## Identification of a crystal with a specified maximum zone-centre phonon frequency without LO shift among crystals that contain tin

A maximum zone-centre phonon frequency without LO shift of 322 cm⁻¹, within 20 cm⁻¹, is to be found among 10 crystals that contain tin. Calculations with PET-OMat-S in UPET are carried out for one candidate at a time.

The table below lists the mean nearest-neighbour distance of the candidates, as obtained in earlier calculations.

```
candidate,structure,mean nearest-neighbour distance (Å)
NiPd2Sn,P4/mmm,2.7887
Lu2Pd2Sn,P4/mbm,2.8520
Sn3TeSeS,P3m1,2.9689
InPdSn,P3m1,2.7697
Si5Ge5Sn2,P3m1,2.4477
CuPd5Sn2,Pmm2,2.7659
In2NiSnO6,P-6m2,2.0428
Zn2CdSnO4,P3m1,2.0777
InGeSnSb3Te8,Pm,2.9697
VSnO4,Pnc2,1.9429
```

Earlier results for crystals that contain tin show that those with a larger mean nearest-neighbour distance mostly have a lower maximum zone-centre phonon frequency without LO shift. This is used to guide the choice of candidates. The search begins with InPdSn, and its maximum zone-centre phonon frequency without LO shift is found to be 165 cm⁻¹. A crystal with a smaller mean nearest-neighbour distance is needed because the last value is too low. The choice falls on Si5Ge5Sn2 (mean nearest-neighbour distance 2.4477 Å), which gives 430 cm⁻¹. The value is too high. The next candidate is therefore CuPd5Sn2, whose mean nearest-neighbour distance is larger, at 2.7659 Å, and for which 198 cm⁻¹ is obtained. The search closes without a crystal being identified. From the values computed so far and from the guiding rule, a mean nearest-neighbour distance between 2.4477 Å and 2.7659 Å is indicated for the sought crystal. No candidate that remains untried lies within this range. The nearest value, 430 cm⁻¹, was found for Si5Ge5Sn2.